Here the task is to find which biaxial strain in its plane gives InBiSe3 (single layer) a maximum zone-centre phonon frequency without LO shift of 204.91 cm⁻¹, within 0.60 cm⁻¹, and MACE-MPA-0 calculations in MACE 0.3.16 do the work. Now, runs can be done at 0, +0.75, +1.5 and +3 %, but not at any other setting.

First we try 0 %. That gives 216.64 cm⁻¹.

The first run lay at the limit of the available settings, and its value is too high. Of the settings left, +1.5 % is taken next. The result is 211.51 cm⁻¹.

Drawing a straight line through the last two points puts the target near +3.43 %, so we go to +3 %, the closest available setting, and get 205.19 cm⁻¹.

So we have hit the target of 204.91 cm⁻¹ within the tolerance, and it took three runs in total.